Which share of Mg replaced by Cd brings the lattice parameter a of MgZnO2 (P3m1) to 3.367 Å, give or take 0.005 Å? The answer comes from r2SCAN+rVV10 calculations in the unnamed plane-wave code. Results are available for 0, 33.3, 66.7 and 100 %, and nowhere in between.

First, at 33.3 %: 3.309 Å. The value is below the target. With only one run, the direction is not yet known, so 66.7 % is tried next and gives 3.345 Å. A straight line through the last two runs reaches the target at about 87 %. The nearest available setting is 100 %, which gives 3.364 Å. With the target of 3.367 Å met within the tolerance, the search ends.

All runs from the description above are collected here in the order of execution.

| share replaced (%) | a (Å) |
|---|---|
| 33.3 | 3.309 |
| 66.7 | 3.345 |
| 100 | 3.364 |